The aim was to find, among 10 crystals with the zinc-blende structure, a crystal whose volume per atom equals 30.36 Å³ to within 0.70 Å³. Each candidate was calculated in turn using optPBE-vdW in VASP 6.6.1. The mean atomic mass, which is already known for every candidate, is listed below.

```
candidate  mean atomic mass (u)
HgTe                     164.09
HgS                      116.33
SiC                       20.05
BeTe                      68.31
HgSe                     139.78
InP                       72.90
GaP                       50.35
GaSb                      95.74
GaAs                      72.32
BAs                       42.87
```

In previous work on crystals with the zinc-blende structure, crystals with a higher mean atomic mass were found for the most part to have a larger volume per atom. This observation informed the order in which candidates were examined.

The first candidate, InP, gave a volume per atom of 26.75 Å³. To raise the value, a candidate with a higher mean atomic mass was selected. GaSb, with 95.74 u, gave 30.40 Å³. This crystal thus satisfies the target of 30.36 Å³ and concludes the search.